The strain along [111] under uniaxial stress at which BaSrTi2O6 (Fm-3m) attains a volume per atom of 11.96 Å³, within 0.01 Å³, is sought through calculations with PBEsol in VASP. Values exist only at -4.5, -3, -1.5 and 0 %, with no intermediate settings.

A first calculation at 0 % yields 12.25 Å³. The result is too high, and because stretching a crystal usually gives it more volume, the correction points toward -1.5 %. The run there gives 12.15 Å³. A straight line through the last two runs reaches the target at about -4.4 %, and the nearest available setting, -4.5 %, gives 11.96 Å³. This meets the target within the tolerance and concludes the search.